Search among crystals of two elements by band gap

Using VASP and G0W0@PBEsol, the band gap of 9 crystals of two elements is calculated one candidate at a time until a value of 4.9 eV within 0.1 eV is found. Structural relaxation had been carried out separately, with rev-vdW-DF2, prior to these calculations.

Each candidate is listed below with its known mean atomic mass.

```
candidate  structure  mean atomic mass (u)
GaTe           P-6m2                    99
Si3H           P-3m1                    21
MoTe2       P6_3/mmc                   117
WS2         P6_3/mmc                    83
AlN         P6_3/mmc                    20
InI             Cmcm                   121
MoO3          P2_1/m                    36
BaO        rock salt                    77
BN              Fmm2                    12
```

Earlier results for crystals of two elements show that those with a higher mean atomic mass mostly have a smaller band gap. For crystals of two elements, this is used to guide the choice. For GaTe, the first candidate, a band gap of 0.8 eV is obtained. With the result too low, BN is calculated next, as its mean atomic mass of 12 u is lower. The value obtained is 5.0 eV. This result is close enough to 4.9 eV, and the crystal is taken as the one sought. In total, two runs were made.